We want the share of Se replaced by S at which Bi2TeSe2 (R-3m) has a volume per atom of 30.938 Å³. A deviation of up to 0.090 Å³ is acceptable. The calculations use HSE06+D3 in VASP. Only the settings 0, 33.3, 66.7, 83.3 and 100 % are open to us.

The starting point is 33.3 %. There the value is 30.391 Å³.

This value is too low. One run does not show which way to go. So a second run is made at 0 %, and it gives 30.964 Å³.

This falls within the tolerance. No further runs are needed.

An interpolation between runs places exactly 30.938 Å³ at about 1.5 %.